Locating a target change in volume per atom among point defects in crystals that contain nitrogen

The search is for a crystal among 14 point defects in crystals that contain nitrogen whose change in volume per atom is -1.8 %, within 0.2 %. Candidates are calculated one at a time with TPSS in VASP 6.6.1.

Earlier calculations give the distance to the site's neighbours of each candidate, as listed below.

```
candidate  crystal structure                                             defect  mean distance to neighbours (Å)
W2Mo3N5                P-6m2                                             25% Hf                            2.297
Sc3InN4               I4/mmm                                              25% C                            2.312
Ta3Mo3N4                P4mm                                              25% P                            2.619
Hf4N3                    R3m                                            16.7% B                            2.308
NbN                  WC type  25% Sn, +0.75% biaxial strain in the (0001) plane                            2.336
YSc2InN4                P2/m                                              25% O                            2.364
TaNbN2                 P-6m2                         Bi-doped, cell of 48 atoms                            2.425
ZrHfN2                 P-6m2                                              25% C                            2.284
TaNb2N3                P-6m2                                            16.7% O                            2.309
MoN                   P6_3mc                                           12.5% Sn                            2.304
Ga2InN3               Cmc2_1                                             25% Si                            1.823
Hf7TiC4N4               Pmm2                         Zr-doped, cell of 32 atoms                            2.292
Ta2AlMoN2               P4mm                          S-doped, cell of 24 atoms                            2.429
Ti4CN                  I-4m2                          O-doped, cell of 30 atoms                            2.105
```

Previous results for point defects in crystals that contain nitrogen show distance to the site's neighbours and change in volume per atom rising mostly together, those with a larger distance to the site's neighbours having a larger change in volume per atom. This guides the selection. For O-doped Ti4CN, the first candidate, the calculated change in volume per atom is -0.1 %. The value exceeds the target, so the search moves to a smaller distance to the site's neighbours, taking Ga2InN3 with 25% Si (1.823 Å). Its result is -1.7 %. The value matches -1.8 % within the tolerance, so this is the crystal sought.